The aim is to find which of 10 crystals of two elements has a basal-plane phonon-limited resistivity at 300 K of 67 μΩ cm, to within 1 μΩ cm. The basal-plane phonon-limited resistivity at 300 K is calculated with r2SCAN in the unnamed plane-wave code, one candidate at a time.

For each candidate, the Fermi velocity is already known from previous calculations and is tabulated below.

| candidate | mean Fermi velocity (×10⁵ m/s) |
|---|---|
| Pt3Ru (P4/mmm) | 3.77 |
| Cu3Pd (I4/mmm) | 8.35 |
| MgB2 (P6/mmm) | 8.78 |
| Ta3Mo (P4/mmm) | 5.56 |
| MoGe (WC type) | 4.34 |
| MgZr3 (I4/mmm) | 2.49 |
| ReO3 (ReO3 type) | 8.93 |
| PdPt3 (I4/mmm) | 3.23 |
| PtRu3 (P-6m2) | 5.21 |
| PtRu (P4/nmm) | 5.65 |

In earlier results for crystals of two elements, a lower basal-plane phonon-limited resistivity at 300 K was mostly found where the Fermi velocity was higher. This relation, limited to crystals of two elements, is used to select candidates.

The first candidate is PtRu, with a basal-plane phonon-limited resistivity at 300 K of 8 μΩ cm. Too low, so the search moves to a lower Fermi velocity. MgZr3, at 2.49 ×10⁵ m/s, yields 68 μΩ cm. The search therefore ends here, after two runs, with this crystal as the answer.